At which share of In replaced by Al does the lattice parameter c of GaIn3AsP3 (Cm) reach 7.75 Å, within 0.02 Å? This question is answered by calculations with PBEsol in the unnamed code. Runs are available at 0, 33.3, 50, 83.3 and 100 % and at no other settings.

At 0 %, the calculation yields 7.88 Å. An initial value above the target, obtained at the limit of the range, left settings on only one side to try. Next was 50 %: 7.68 Å. A linear estimate from the last two runs places the target near 32 %. We therefore run at 33.3 %, the closest setting available, and obtain 7.75 Å. Since this is within the tolerance, the search is complete.